# Finding the pressure that gives MnPtSn (half-Heusler) a chosen net spin moment per atom

Suppose we need the net spin moment per atom of MnPtSn (half-Heusler) to be 1.177 μB, within 0.006 μB. We find the pressure that achieves this by calculating with PBE in VASP at one setting after another. The available settings are 0, 3, 6 and 12 GPa. Any answer therefore has to be one of these values.

The first run, at 6 GPa, gives 1.165 μB. The value is too low so far. Since one result says nothing about the direction, we try a second setting, 12 GPa, and obtain 1.117 μB.

Since the result moved further from the target, we switch to the other side and run at 0 GPa, which yields 1.220 μB. The results at 0 GPa and 6 GPa bracket the target. A run at 3 GPa, between the two, gives 1.194 μB. Neither 3 GPa nor 6 GPa gives a result within the tolerance, although the target of 1.177 μB lies between them and they are neighbours among the available settings. We therefore take 6 GPa as the closest, with 1.165 μB. If the result changed linearly between the two, the target would be reached at about 4.8 GPa.

To see the runs side by side, the table below gives each of them in the order it was carried out.

| pressure (GPa) | net moment per atom (μB) |
|---|---|
| 6 | 1.165 |
| 12 | 1.117 |
| 0 | 1.220 |
| 3 | 1.194 |